The task is to find the biaxial strain in its plane that brings the band gap of Cu2WS4 (single layer) to 2.508 eV. A deviation of up to 0.004 eV is accepted. We use GLLB-SC in GPAW. All structures were first relaxed with r2SCAN. The calculations here used those structures. The calculations can be done at 0, +1, +2 and +4 % only.

We start at 0 %. The result is 2.536 eV. The search started from an extreme setting. That run gave a value that was too high. All remaining settings therefore lie on one side. The next choice was +2 %, which gave 2.496 eV. By a linear estimate from the last two runs, the target lies near +1.4 %. The closest setting is +1 %. Its result is 2.518 eV. Two neighbouring settings, +1 % and +2 %, bracket the target of 2.508 eV. Their results both fall outside the tolerance. No other settings lie between them. The best is +1 %, with 2.518 eV. Interpolating in a straight line gives about +1.5 %.

All runs described above are listed here in order.

| strain (%) | band gap (eV) |
|---|---|
| 0 | 2.536 |
| 2 | 2.496 |
| 1 | 2.518 |